Our goal is a crystal with a maximum gap near the Fermi level of 0.743 eV, within 0.100 eV, chosen from 12 point defects in crystals that contain tin. The calculations use r2SCAN in GPAW 26.7.0, and we run them for one candidate at a time.

Here are the candidates together with their distances to the site's neighbours, taken from earlier calculations.

| candidate | crystal structure | defect | mean distance to neighbours (Å) |
|---|---|---|---|
| CdSnF6 | R-3 | In-doped, cell of 32 atoms | 2.1305 |
| ZrSn2S6 | – | 16.7% P, sheet | 2.6547 |
| Sn3N4 | Fd-3m | Ce-doped, cell of 28 atoms | 2.3197 |
| SnBiSbSe4 | – | Ge-doped, sheet, cell of 28 atoms | 2.8972 |
| Si3SnO8 | Cmmm | Ge-doped, cell of 24 atoms | 1.8869 |
| PtSnSe4 | Imma | In-doped, cell of 24 atoms | 2.7575 |
| Zn2SiSnN4 | Pc | 25% Al | 1.8945 |
| GeSnTeS | R3m | 14.3% P | 2.7950 |
| HfGeSn2O8 | Immm | In-doped, cell of 24 atoms | 2.1329 |
| TiSn3S8 | R-3m | P-doped, cell of 24 atoms | 2.5873 |
| SnSiO4 | P-42_1m | Bi-doped, cell of 24 atoms | 2.1565 |
| SnC | zinc blende | 6.25% N | 2.2028 |

Among point defects in crystals that contain tin, a larger distance to the site's neighbours mostly goes together with a smaller maximum gap near the Fermi level, as earlier results show. This gives us a useful hint for choosing the next candidate.

First we take Zn2SiSnN4 with 25% Al, for which the maximum gap near the Fermi level is 1.867 eV. To bring the value down, a crystal with a larger distance to the site's neighbours is needed. SnC with 6.25% N, with a distance to the site's neighbours of 2.2028 Å, gives 0.726 eV. Because this result is within the tolerance, this crystal is the one we were looking for.